I used RPBE in SIESTA 5.4.2 to find which of 12 crystals that contain yttrium reaches a band gap of 1.9 eV. The tolerance was 0.1 eV, and each run covered one candidate. The structures were not relaxed with the method used here. That step was done with PBE. For all candidates, the mean atomic mass is known beforehand:

```
candidate           mean atomic mass (u)
YTlPdO4 (I4mm)                      66.2
Y5Al2N7 (R-3m)                      42.6
YSc4Al2InN8 (Cm)                    34.3
LaYAl2O6 (R32)                      37.8
LaYFe2O6 (P4/mmm)                   43.5
YAl2GaN4 (Cmmm)                     33.6
Y4PClO4 (C2/m)                      48.6
LuYAl2O6 (P-3m1)                    41.4
YAlPdO4 (I4mm)                      40.9
YSc3Ga2N6 (Pmm2)                    37.3
LaYRu4Sb4 (C2/m)                   111.9
YSc2AlGa2N6 (Pmm2)                  35.8
```

The choice was guided by earlier results for crystals that contain yttrium. In those, a higher mean atomic mass mostly came with a smaller band gap.

The first candidate is YTlPdO4. Its band gap comes out as 0.0 eV.

Too low, so I picked YSc3Ga2N6, whose mean atomic mass is lower at 37.3 u. Its result is 0.9 eV.

The result is below the target. I moved to a crystal with a lower mean atomic mass, YAl2GaN4 with 33.6 u. It comes out at 1.9 eV.

This is the one. The search among the crystals stops here.